## Setting the lattice parameter c of Hf2Ta3C5 (R-3m) with the pressure: a worked example

In this example we search for a value of the pressure. At that value, the lattice parameter c of Hf2Ta3C5 (R-3m) should be 39.064 Å, give or take 0.010 Å. We use PBE in CP2K for every run. Only the following settings can be chosen for a run: 0, 1.5, 3 and 4.5 GPa.

The first run is at 4.5 GPa. It gives 38.935 Å. The current value is too low. Here the physics helps, since pressure usually shortens the lattice parameters. The next setting is therefore 3 GPa. It gives 38.997 Å. From the last two runs, a linear estimate gives about 1.4 GPa. The nearest available setting is 1.5 GPa. It yields 39.061 Å. That is what we wanted. The target of 39.064 Å is reached within the tolerance, and the search ends after three runs.